### Finding the pressure that gives NaYGe2O6 (P4/mmm) a wanted mean nearest-neighbour distance

At which pressure does the mean nearest-neighbour distance of NaYGe2O6 (P4/mmm) reach 1.991 Å, within 0.002 Å? This is answered with PBEsol calculations in VASP. The available settings are 0, 4, 8 and 16 GPa. Runs at other values are not possible.

Run 1 is at 0 GPa. It gives 2.004 Å. Current value: too high. Because pressure usually brings the atoms closer together, the search moves toward 8 GPa. Result: 1.979 Å. Drawing a straight line through the last two points puts the target near 4.2 GPa. We run at 4 GPa, the closest setting, and get 1.991 Å. Since this lies within the tolerance, the setting is accepted and the search ends.